Using r2SCAN+rVV10 in VASP, candidates from 11 crystals of three elements are calculated one after another until one has a band gap of 1.001 eV, within 0.200 eV. Structures were relaxed beforehand with PBEsol.

Each candidate's mean atomic mass is known beforehand, as listed below.

| candidate | mean atomic mass (u) |
|---|---|
| LuNbO4 (I4_1/amd) | 55.31 |
| PbGeO3 (C2/m) | 65.57 |
| Co2Rh2Ru (I4/mmm) | 84.95 |
| YTaO4 (P2/c) | 55.64 |
| Sr2ZnN2 (I4/mmm) | 53.73 |
| Si2GeN4 (R3m) | 26.40 |
| CdTe4S (Pmn2_1) | 109.14 |
| Zr3HfO8 (P-42m) | 48.35 |
| Ni4SiGe (Pmc2_1) | 55.91 |
| HfV2Co2 (I4/mmm) | 79.65 |
| HfCrN2 (P-6m2) | 64.62 |

The choice is guided by earlier results for crystals of three elements: where the mean atomic mass is higher, the band gap is mostly smaller.

First: HfV2Co2, with a band gap of 0.000 eV.

Too low, so next is HfCrN2, with its lower mean atomic mass (64.62 u). It comes out at 0.000 eV.

That is too low, so a crystal with a lower mean atomic mass is next: Sr2ZnN2, at 53.73 u. It gives 1.103 eV.

With this result the search is complete: this crystal meets 1.001 eV.